Among 9 crystals of space group P4/nmm, I searched for one whose density equals 6.239 g/cm³ to within 0.200 g/cm³, using PBE calculations in VASP, one candidate at a time. The following table lists the mean atomic mass of each candidate, which was known before the search.

```
candidate  mean atomic mass (u)
ZnSiCl                    42.97
MgFe3O                    41.57
Sn3Se2                   102.81
HfAlO                     73.82
Li3ZrO                    25.61
Sn2PbO3                   82.10
Ca2Ti                     42.67
Si2B                      22.33
RbBr                      82.69
```

Earlier results for crystals of space group P4/nmm show that those with a higher mean atomic mass mostly have a higher density. I used this to guide the choice of the next candidate.

The density of Ca2Ti, the first candidate, is 2.209 g/cm³.

Since the result falls short of the target, the next candidate has a higher mean atomic mass. I took Sn3Se2 (102.81 u) and obtained 6.270 g/cm³.

With this result, the crystal meets the target value 6.239 g/cm³, and no further candidates were needed.